This section finds the thickness of a film with (110) faces that gives KCl (rock salt) an electron affinity of 1.48 eV, within 0.01 eV. All runs used PBE as implemented in GPAW. Only 6.8, 9, 11.3 and 13.5 Å are available as settings for the runs.

The first run, at 6.8 Å, gives 1.57 eV.
The first run, at one end of the range of settings, gave a value above the target. All remaining settings lay on one side of it. We therefore ran 11.3 Å next, which gave 1.48 eV.
The result is close enough to 1.48 eV, so no further runs were needed.